Finding a crystal with a chosen minimum direct gap among crystals of space group Cmmm

The task is to find, among 11 crystals of space group Cmmm, a crystal with a minimum direct gap of 4.84 eV give or take 0.10 eV. We work through the candidates one by one, using LDA in SIESTA. Before these calculations, all structures were relaxed with PBE. Here is the mean atomic mass of each candidate, known before the search begins.

```
candidate   mean atomic mass (u)
Ba2SrZr3O9                    52
ZrGeO4                        38
MgNb2O6                       34
Si3SnO8                       28
Cs3RbCl4                      78
Ta2O5                         63
HfGeO4                        53
Ba2SrTi3O9                    43
SnSiO4                        35
Cs3RbF4                       70
Ba2SrHf3O9                    69
```

Earlier results for crystals of space group Cmmm show that those with a higher mean atomic mass mostly have a larger minimum direct gap as well. We use this to guide the choice among the candidates.

Our first calculation is for Ba2SrZr3O9, with a result of 3.30 eV. The value lies below the target, so we turn to Cs3RbF4, whose mean atomic mass of 70 u is higher. It comes out at 4.90 eV. So this crystal is the one we were searching for, and we can stop here.